# Screening of crystals of space group P-3m1 that contain oxygen for a target band gap

Calculations with PBE in CP2K 2026.2 were run one candidate at a time to find which of 13 crystals of space group P-3m1 that contain oxygen gives a band gap of 0.98 eV within 0.10 eV.

Earlier calculations had given the following values of formation energy for the candidates.

\begin{tabular}{lr}
\hline
candidate & formation energy (eV/atom) \\
\hline
BaSr2Hf3O9 & -3.4279 \\
Rb3Ta2NbO9 & -2.5502 \\
ScCrAu2O4 & -1.7584 \\
ZrSiO4 & -2.7889 \\
ZrHf2Pb3O9 & -2.5176 \\
K3Ta2NbO9 & -2.6599 \\
Cs3Ta2NbO9 & -2.3377 \\
RbAu3O2 & -0.3700 \\
LuYAl2O6 & -3.2214 \\
Mg3SeO2 & -1.7614 \\
YScAl2O6 & -3.2168 \\
Na3Ta2NbO9 & -2.6377 \\
Li3Ta2NbO9 & -2.5827 \\
\hline
\end{tabular}

Earlier results for crystals of space group P-3m1 that contain oxygen showed that those with a higher formation energy mostly had a smaller band gap. This trend was used to choose the next candidate.

Run one was done for Li3Ta2NbO9 and gave 1.92 eV.

With the result too high, the search moved to a higher formation energy: ScCrAu2O4 (−1.7584 eV/atom), which gave 1.01 eV.

The result met the target of 0.98 eV within the tolerance, so this was the crystal being sought.